Protocol: selecting one of the crystals that contain tantalum by its effective hole mass

Which of 8 crystals that contain tantalum has an effective hole mass of 2.59 mₑ, within 0.07 mₑ? I calculate the effective hole mass candidate by candidate with RPBE in SIESTA. For each candidate the band gap is available from earlier calculations and is listed here.

```
candidate	band gap (eV)
Li2TaNbO6 (R3)	3.435
Ta2O5 (Cmmm)	2.076
Sc2TaNbO8 (P2)	3.485
KTaO3 (R-3)	4.483
TaPb2BiS6 (C2/m)	0.494
TaNbTl6O8 (Amm2)	1.266
Ta2NbVO10 (Pm)	1.536
LiTaO3 (R-3)	4.464
```

Earlier results for crystals that contain tantalum show that those with a larger band gap mostly have a larger effective hole mass. I use this to guide the choice of the next candidate.

I start with Li2TaNbO6. Its effective hole mass comes out as 2.01 mₑ. The last value is too low. I continue with KTaO3, whose band gap of 4.483 eV is larger, and get 2.65 mₑ. With this crystal the target is met, and I end the search after two runs.